**Finding the pressure that sets the mean nearest-neighbour distance of AlN (wurtzite)**

This search looks for the pressure at which the mean nearest-neighbour distance of AlN (wurtzite) comes to 1.885 Å, within 0.002 Å. Each run uses PBE in CP2K 2026.2. Only the values 0, 2.5, 5 and 10 GPa can be sampled in the calculations.

The starting point is 10 GPa. It gives 1.870 Å. The value is too low at this point. We moved to 2.5 GPa, since pressure usually brings the atoms closer together. The new value is 1.893 Å. From a straight line through the last two points, the target lies at about 5.1 GPa. The run at 5 GPa gives 1.885 Å. This is within the tolerance of the target. The search ends here.

All runs described above are listed below in the order they were made.

| pressure (GPa) | mean nearest-neighbour distance (Å) |
|---|---|
| 10 | 1.870 |
| 2.5 | 1.893 |
| 5 | 1.885 |